Target: a transverse strain of 0.64 % ± 0.06 % for Al2AsP (R3m). The setting varied is strain along [0001] under uniaxial stress, and each run is a PBE calculation in GPAW. The available settings are limited to -3, -1.5, +1.5 and +3 %.

A first calculation at +1.5 % returns −0.29 %. The current value is too low, and a crystal that is stretched in one direction usually shrinks across it. The search therefore continued with −1.5 %, which produced 0.31 %.

A straight line through the last two runs reaches the target at about −3.2 %. The nearest available setting is −3 %, which gives 0.64 %. With 0.64 % at −3 %, the condition is satisfied and the search ends after three runs.